PbZrO3 (P4mm): finding the biaxial strain in the (100) plane that gives a target strain normal to the plane

This study searches for the biaxial strain in the (100) plane that brings the strain normal to the plane of PbZrO3 (P4mm) to 0.5 %, to within 0.1 %, using PBE calculations in SIESTA 5.4.2. Runs can be performed at -1.5, -0.75, +0.75 and +1.5 %, and at no settings in between.

The search begins at +0.75 %, with a result of −0.5 %. At this point the result is too low. It is known that a crystal that is stretched in a plane usually gets thinner across it. This points the search toward −1.5 %, where the value is 1.1 %. A linear estimate from the last two results places the target near −0.66 %, so the next run is at −0.75 %, the closest available setting. It yields 0.5 %. This meets the target of 0.5 % within the tolerance, so the search stops after three runs.